The aim is to identify, from 8 crystals of space group P3m1 that contain sulfur, a crystal whose minimum direct gap equals 1.113 eV with a tolerance of 0.080 eV. Candidates are calculated one after another with SCAN in GPAW 26.7.0. The calculations employ structures relaxed in advance with PBEsol.

Each candidate is listed below together with its mean atomic mass, which is known beforehand.

| candidate | mean atomic mass (u) |
|---|---|
| Zn8Se3S5 | 57.52 |
| MgHg2SeS2 | 94.76 |
| Zn3HgS4 | 65.62 |
| Zn3BeS4 | 41.67 |
| BeCdSeS | 58.11 |
| Zn4TeSeS2 | 66.53 |
| MgZn2SeS2 | 49.69 |
| Cd8Te5S3 | 102.09 |

For crystals of space group P3m1 that contain sulfur, earlier data suggest that the minimum direct gap is mostly smaller where the mean atomic mass is higher, which is used to direct the search.

1. The initial calculation, for Zn4TeSeS2, returns a minimum direct gap of 0.687 eV.
2. As this falls short of the target, a crystal with a lower mean atomic mass is chosen next: Zn8Se3S5, with 57.52 u, which gives 2.075 eV.
3. A linear estimate from the last two results suggests that the target corresponds to a mean atomic mass near 63.76 u. The nearest remaining candidate is Zn3HgS4, with 65.62 u, which yields 1.280 eV.

On the basis of the results obtained and the rule guiding the search, the sought crystal is expected to have a mean atomic mass between 65.62 u and 66.53 u. None of the remaining untested candidates falls within this interval, and the search therefore ends without a match after three runs. The closest result was obtained for Zn3HgS4, at 1.280 eV.